A basal-plane Drude plasma energy of 8.05 eV, within 0.20 eV, is to be found among 13 crystals with the hcp structure. Calculations with PBEsol in Quantum ESPRESSO 7.5 are carried out for one candidate at a time. For each candidate, the volume per atom has already been calculated. The values are given below.

\begin{tabular}{lr}
\hline
candidate & volume per atom (Å³) \\
\hline
Y & 31.2 \\
Tc & 14.0 \\
Ir & 14.1 \\
Hf & 21.6 \\
Al & 16.3 \\
Li & 20.2 \\
Ti & 16.7 \\
Sc & 23.6 \\
Mg & 22.5 \\
Fe & 9.8 \\
Ag & 16.7 \\
Ru & 13.3 \\
Re & 14.6 \\
\hline
\end{tabular}

Among crystals with the hcp structure, earlier results indicate that the basal-plane Drude plasma energy is mostly lower where the volume per atom is larger. The candidates are selected with this in mind.

The calculation is first performed for Ru, yielding a basal-plane Drude plasma energy of 8.56 eV. Since the value exceeds the target, a candidate with a larger volume per atom is chosen, namely Re (14.6 Å³). The calculation yields 7.09 eV. A straight line through the last two points meets the target at a volume per atom of about 13.8 Å³. The candidate nearest to this among those left is Tc (14.0 Å³), which gives 7.73 eV. It is expected, on the evidence of the completed runs and of the search rule, that the wanted crystal has a volume per atom between 13.3 Å³ and 14.0 Å³. No untried candidate is found in this interval, so the search ends here. Of the crystals computed, Tc came closest, with 7.73 eV.